### Finding the strain along [010] under uniaxial stress that gives ScAl5N6 (C2/m) a chosen density

The density of ScAl5N6 (C2/m) should come to 4.20 g/cm³, within 0.01 g/cm³. The question is which strain along [010] under uniaxial stress achieves this. Runs with PBEsol in VASP 6.6.1 are used to find out. Only -2, -1, 0, +1 and +2 % can be used. Other settings are not available for runs.

First run: at 0 %, the value is 4.14 g/cm³. The value so far is too low. It is known that stretching a crystal usually lowers its density. The next setting is therefore -1 %. It gives 4.17 g/cm³.

The last two runs suggest, on a straight line, a setting of about -2.0 %. The nearest available one is -2 %. At -2 %, the value is 4.20 g/cm³. That is close enough to 4.20 g/cm³. No further runs are needed.